This study searches for the share of Mg replaced by Ag that brings the lattice parameter c of Mg (hcp) to 5.204 Å, to within 0.004 Å, using EAM calculations in LAMMPS 22 Jul 2025. Runs can be performed at 0, 2.78, 4.17 and 6.25 %, and at no settings in between.

A first calculation at 2.78 % returns 5.192 Å. As the result is too low and the direction of change is not yet known, we try 6.25 % next and obtain 5.171 Å. According to a straight line through the previous two runs, the target lies at about 0.8 %. At 0 %, the setting closest to this, the calculation gives 5.210 Å. Both neighbouring settings, 0 % and 2.78 %, miss the tolerance, although the target of 5.204 Å lies between their results. The search therefore reports 0 % as the closest, with 5.210 Å. Interpolating linearly between the two results gives an estimate of about 0.9 %.